Matching a target Young's modulus within a set of crystals that contain tin

Here we search among 11 crystals that contain tin for a crystal with a Young's modulus of 36 GPa, give or take 3 GPa. Each candidate is calculated separately with PET-MAD-S 1.6 in UPET 0.3.1.

Before we start, it helps to look at what earlier calculations tell us. The following table gives the mean nearest-neighbour distance for each candidate.

```
candidate,structure,mean nearest-neighbour distance (Å)
Li2In3Sn2Pb,Pmmm,3.17
InAuSn2,P4/mmm,3.20
MgSn2As2,R-3m,2.78
SnAs,rock salt,2.88
Na6WSnO8,P2,2.08
GeSn2C,P-4m2,2.35
SnPb3,P-4m2,2.94
GeSn2S3,P-3m1,2.83
Si2Ge3Sn,P3m1,2.43
Si2Ge7Sn,R3m,2.46
K2Sn2SbP,P3m1,2.99
```

Earlier results for crystals that contain tin show that those with a larger mean nearest-neighbour distance mostly have a lower Young's modulus, and we can use this to guide our choice.

Our first choice is MgSn2As2. Its Young's modulus turns out to be 66 GPa. The result is too high. Following our rule, we turn to Li2In3Sn2Pb, which has a larger mean nearest-neighbour distance of 3.17 Å, and obtain 35 GPa. This crystal therefore meets the target of 36 GPa within the tolerance, and the search stops after two runs.